Finding the biaxial strain in the (001) plane that gives SrTiO3 (cubic perovskite) a chosen band gap

Which biaxial strain in the (001) plane gives SrTiO3 (cubic perovskite) a band gap of 3.150 eV, within 0.020 eV? To find out, we calculate the band gap with G0W0@PBE in ABINIT at several settings. The atomic positions and cell shapes come from an earlier relaxation with PBEsol. We can carry out runs at 0, +1.5, +3 and +4.5 % and at no other settings.

The first run, at 0 %, gives 3.309 eV. Starting at an end of the range gave a value that was too high. That leaves a single direction to search in, and the next choice is +1.5 %. It yields 3.190 eV. We moved in the right direction, but too little. The next run, further on at +3 %, gives 3.088 eV. No available setting meets the tolerance. The neighbours +1.5 % and +3 % bracket 3.150 eV, yet both miss it by too much. The best we can offer is +1.5 %, which gives 3.190 eV. Interpolating linearly between them puts the target at roughly +2.1 %.